The pressure at which InCd2SbO2 (I4/mmm) attains a chosen mean nearest-neighbour distance

The aim here is to find the pressure at which InCd2SbO2 (I4/mmm) has a mean nearest-neighbour distance of 2.3326 Å to within 0.0030 Å. We address this with WC in SIESTA 5.4.2. Runs are available at 0, 2.5, 5 and 7.5 GPa and at no other settings.

Beginning at 0 GPa, we find 2.3894 Å. The value so far is too high. Since pressure usually brings the atoms closer together, the next run moved to 2.5 GPa, which gave 2.3679 Å. From a straight line through the last pair of results, the target should be reached near 6.6 GPa. The nearest setting available to us is 7.5 GPa, and it yields 2.3325 Å. The value 2.3325 Å at 7.5 GPa is close enough to 2.3326 Å, which completes the search in three runs.